The search covers 10 crystals of space group R-3m and seeks a density of 7.29 g/cm³, within 0.30 g/cm³, using PBE in the unnamed plane-wave code for one candidate after another. The following table lists the mean atomic mass of each candidate, which is already known.

| candidate | mean atomic mass (u) |
|---|---|
| IrRuSi3 | 76 |
| Sn3H2 | 72 |
| Y2MgC2 | 45 |
| Hf2Mo | 151 |
| CoC | 35 |
| Ca2B3 | 23 |
| Cs2Mo2PbO8 | 61 |
| Re | 186 |
| Al2Cu3 | 49 |
| Ga3P | 60 |

The search relies on a trend from earlier results for crystals of space group R-3m: where the mean atomic mass is higher, the density is mostly higher as well.

Ca2B3 comes first and gives 2.50 g/cm³. That is too low, so the next candidate has a higher mean atomic mass: Sn3H2, with a mean atomic mass of 72 u. It gives 6.41 g/cm³. The last two results, joined by a straight line, point to a mean atomic mass of about 83 u. IrRuSi3 (76 u) lies nearest and gives 7.44 g/cm³. This crystal is the one the search looks for, so the search stops here.